### Setting the band gap of S (P3_221) through the biaxial strain in the (0001) plane

The biaxial strain in the (0001) plane is sought at which the band gap of S (P3_221) reaches 2.068 eV, within 0.007 eV. This is answered by calculations with r2SCAN+D3(BJ) in GPAW 26.7.0. Runs are possible only at -0.75, 0, +0.75 and +1.5 %.

The starting point is +1.5 %. There, 2.206 eV is found. Too high a value was returned by the first run. That run had been made at an extreme setting. For this reason the remaining candidates all lie on one side, and 0 % is taken next. The result is 2.119 eV. The last two runs are joined by a straight line. It meets the target at about -0.88 %. At -0.75 %, the nearest setting, 2.070 eV is found. The target of 2.068 eV is therefore reached within the tolerance. The search stops here.

The table below lists each run from the text above. The order is that in which the runs were made.

| strain (%) | band gap (eV) |
|---|---|
| 1.5 | 2.206 |
| 0 | 2.119 |
| -0.75 | 2.070 |